We want to find, among 14 crystals that contain phosphorus, a crystal with a minimum direct gap of 0.982 eV, allowing 0.090 eV either way. The minimum direct gap is calculated one candidate after another with LDA in VASP 6.6.1. The calculations were done on structures relaxed beforehand with a separate method, PBEsol.

For each candidate we already know the mean atomic mass, as shown in the following table.

```
candidate          mean atomic mass (u)
AlIn4As2P3 (Cm)                      73
Al2In5As6P (Imm2)                    79
In5BP6 (Cm)                          64
AlGaIn2P4 (Cm)                       56
CaLiP (P-62m)                        26
Bi4PIO4 (C2/m)                      106
AlPS4 (I-4)                          31
AlPO4 (P2_1)                         20
Ga4InP5 (R3m)                        55
AlGa4InP6 (R3)                       51
RuAsP (Pmn2_1)                       69
Al5As4P (Imm2)                       47
Al2In3P5 (Imm2)                      55
Al6As5P (Cm)                         47
```

For crystals that contain phosphorus, earlier results indicate that mean atomic mass and minimum direct gap mostly run against each other. A higher mean atomic mass tends to mean a smaller value of minimum direct gap, and we let this steer the search.

First we calculate AlPO4 and obtain a minimum direct gap of 5.364 eV. We are above the target and therefore move to a higher mean atomic mass. For Al2In5As6P, at 79 u, we find 0.151 eV. From a linear estimate through the last two results, the target should lie at a mean atomic mass near 70 u. Of the candidates still open, RuAsP at 69 u is nearest. It gives 0.833 eV. A straight line through the last two results puts the target at a mean atomic mass of about 67 u. Of the candidates left, In5BP6 comes nearest with 64 u, and it gives 0.512 eV. The result for In5BP6 moved away from the target, against the rule of thumb, so the mean atomic mass is not all that counts. We continue the search. We are below the target and therefore move to a lower mean atomic mass. For AlGaIn2P4, at 56 u, we find 0.864 eV. This is too low, so we turn to a crystal with a lower mean atomic mass: Ga4InP5, whose mean atomic mass is 55 u. It gives 1.012 eV. We have therefore found the crystal we were looking for, after six runs in total.